Target: a lattice parameter a of 5.36 Å for Ni3Cu3Sn2 (Pm), within 0.01 Å, reached by adjusting the pressure. Method: PBE, in VASP. We can perform runs at 0, 3, 6 and 9 GPa, but at no other settings.

Starting at 3 GPa, the result is 5.32 Å. Because pressure usually shortens the lattice parameters, a result that is too low tells us which side to search next. The protocol takes 0 GPa and obtains 5.36 Å. This value satisfies the tolerance, so the protocol stops at this point.